This study addressed the pressure required for a volume per atom of 29.63 Å³ in Cd3Te2Se (Imm2), within 0.20 Å³. The volume per atom was calculated with PBEsol using GPAW. Only the settings 0, 2, 4 and 8 GPa were available for the calculations.

A first calculation was performed at 0 GPa and yielded 31.80 Å³.

The result was too high, so the next setting was taken on the side indicated by the relation that pressure lowers the volume per atom. 4 GPa was then calculated, giving 29.53 Å³.

The target of 29.63 Å³ was thus met within the tolerance, and no further runs were made.

Exactly 29.63 Å³ would be reached at about 3.82 GPa, as estimated by interpolation between the runs.